The target is an effective electron mass of 0.885 mₑ, within 0.050 mₑ, among 15 crystals that contain lanthanum. The effective electron mass is obtained for one candidate at a time from r2SCAN calculations in Quantum ESPRESSO 7.5. The crystal structures used here had previously been relaxed with PBE. Values of the band gap, known from earlier calculations, are tabulated below for all candidates.

| candidate | band gap (eV) |
|---|---|
| LaClO (P4/nmm) | 4.97 |
| LaYAl2O6 (R32) | 5.28 |
| LaYCl6 (P-6) | 4.75 |
| LaYBr6 (P-6) | 3.56 |
| LaYCl6 (P-3) | 4.71 |
| LaCl3 (P6_3/m) | 5.04 |
| LaScB2O6 (R-3) | 5.28 |
| LaYSc2O6 (P-3m1) | 3.75 |
| LaYBr3Cl3 (P3) | 4.05 |
| LaScO3 (P3m1) | 4.00 |
| LaMg2TaO6 (C2/m) | 3.44 |
| LaScO3 (P-3m1) | 3.54 |
| LaYBr3Cl3 (P-6) | 4.05 |
| NaLaTi2O6 (Amm2) | 2.65 |
| RbSrLaWO6 (F-43m) | 2.62 |

Within crystals that contain lanthanum, earlier results show a larger effective electron mass mostly accompanying a larger band gap, which guides the selection.

The first crystal calculated is LaScO3 (P3m1), with the result 0.974 mₑ.

This is too high, so a crystal with a smaller band gap is taken next: LaYSc2O6, whose band gap is 3.75 eV. It gives 0.955 mₑ.

A straight line through the last two results puts the target at a band gap of about 2.83 eV. Of the remaining candidates, NaLaTi2O6 comes nearest (2.65 eV), and it gives 0.859 mₑ.

Having reached the target after three runs, the search ends with this crystal.